Among 11 crystals of space group C222, which one has a maximum zone-centre phonon frequency without LO shift of 684.10 cm⁻¹, within 20.00 cm⁻¹? To answer this, we calculate the maximum zone-centre phonon frequency without LO shift with SevenNet-0 in SevenNet, one candidate after another. Earlier calculations give the volume per atom for every candidate. The following table lists them.

```
candidate	volume per atom (Å³)
Ti3WO8	12.25
Li4AuPd3Pb4	21.51
CuAuSn8	25.46
Hf2CoNi3Si4	13.56
Ti3NbO8	12.22
Ta4Al11Ni	15.67
WMo2Si6	13.59
Al8NiCuIr2	15.37
Ga3InGe2S8	20.88
ZrTiV2O8	12.38
Zr2HfSiO8	13.13
```

Among crystals of space group C222, a larger volume per atom mostly goes with a lower maximum zone-centre phonon frequency without LO shift. We use this to guide the search.

We begin with Ta4Al11Ni. The result is 336.96 cm⁻¹.

Too low. We move to a smaller volume per atom and select Ti3NbO8, with 12.22 Å³. There the value is 664.12 cm⁻¹.

This is the crystal we were looking for.